At which strain along [100] under uniaxial stress does the Fermi velocity of Pt2Si (I4/mmm) reach 10.110 ×10⁵ m/s, within 0.030 ×10⁵ m/s? I answer this with PBE calculations in Elk 10.4.9. For the structures, I used the result of a relaxation with PBEsol done before these runs. Calculations can be run at 0, +0.75, +1.5 and +2.25 %, but not at values in between or beyond these.

My first run is at 0 % and gives 10.521 ×10⁵ m/s. Because the first run, at the end of the range, gave a value that was too high, I could only move in one direction. I chose +0.75 % and obtained 10.329 ×10⁵ m/s. The straight line through the last two results crosses the target at about +1.61 %. At the nearest setting, +1.5 %, I get 10.091 ×10⁵ m/s. The search is complete after three runs, as the result falls within the tolerance.